The search covers 9 crystals of space group P2/c and looks for an effective hole mass of 0.38 mₑ ± 0.06 mₑ. Each candidate gets its own PBE calculation in VASP. The table lists the minimum direct gap of every candidate, taken from earlier calculations.

\begin{tabular}{lr}
\hline
candidate & minimum direct gap (eV) \\
\hline
SrMgZnN2 & 1.0 \\
YNbO4 & 3.8 \\
TaInO4 & 3.7 \\
CaMgZnN2 & 1.3 \\
CsSbSe2 & 1.5 \\
Mg2SO4 & 1.6 \\
NaAuTe4 & 0.8 \\
SiGeO4 & 2.9 \\
KSbSe2 & 1.3 \\
\hline
\end{tabular}

In crystals of space group P2/c, a larger minimum direct gap usually comes with a larger effective hole mass, according to earlier results. The search relies on this.

The candidate YNbO4 goes first and gives 1.79 mₑ.

That is too high, so the next candidate has a smaller minimum direct gap: CaMgZnN2, at 1.3 eV. It gives 0.41 mₑ.

This is the crystal sought. The search takes two runs in all.